**A target minimum direct gap among crystals of three elements**

We search among 9 crystals of three elements for one with a minimum direct gap of 1.107 eV within 0.100 eV, computing one candidate at a time with SCAN in VASP.

The candidates and their known mean atomic mass are:

| candidate | mean atomic mass (u) |
|---|---|
| Sr2CaSe3 (P-3m1) | 75 |
| MgZrO3 (P4mm) | 33 |
| LaYF6 (P2/m) | 43 |
| Ca2BiI (P3m1) | 104 |
| Pb3Te2Se (P-3m1) | 159 |
| Rb2TeI6 (Fm-3m) | 118 |
| AlBiO3 (I4/mcm) | 57 |
| SiGeO4 (P321) | 27 |
| TiSiC2 (P3m1) | 25 |

Among crystals of three elements, a higher mean atomic mass has mostly gone together with a smaller minimum direct gap in earlier results, and the search makes use of this.

The search opens with LaYF6. Its minimum direct gap is 7.751 eV.

This is too high, so we take a crystal with a higher mean atomic mass next: Pb3Te2Se, whose mean atomic mass is 159 u. It gives 0.814 eV.

To raise the result, we pick Rb2TeI6, whose mean atomic mass is lower at 118 u. The calculation gives 1.788 eV.

The search ends here without a match. The results so far and the search rule place the wanted mean atomic mass between 118 u and 159 u, but none of the untried candidates falls in that range. The closest value comes from Pb3Te2Se, at 0.814 eV.